Locating the wanted effective hole mass among crystals that contain indium

Task: find which of 9 crystals that contain indium has an effective hole mass of 0.29 mₑ, within 0.05 mₑ. The effective hole mass is calculated for one candidate at a time with r2SCAN+rVV10 in VASP 6.6.1. Geometries were relaxed with PBEsol in a preceding step. The table lists the band gap for each candidate, taken from earlier calculations.

```
candidate            band gap (eV)
YSc2In2N5 (Cm)                1.61
InGaZnO4 (R3m)                1.67
Al5Ga2InSb2As6 (Pm)           1.04
AlIn3SbAs3 (Pmm2)             0.43
In2S3 (Cc)                    2.06
ScInN2 (P3m1)                 1.58
AlInO3 (P6_3/mmc)             2.96
Ga3InP4 (R3m)                 1.45
LuGa2InO6 (P-3m1)             2.51
```

Within crystals that contain indium, candidates with a larger band gap have mostly shown a larger effective hole mass in earlier results, which directs the selection. Run 1: ScInN2, giving 0.42 mₑ. This is too high, so the next candidate has a smaller band gap: Ga3InP4, with 1.45 eV. It gives 0.26 mₑ. This is the crystal being looked for. The search ends after two runs.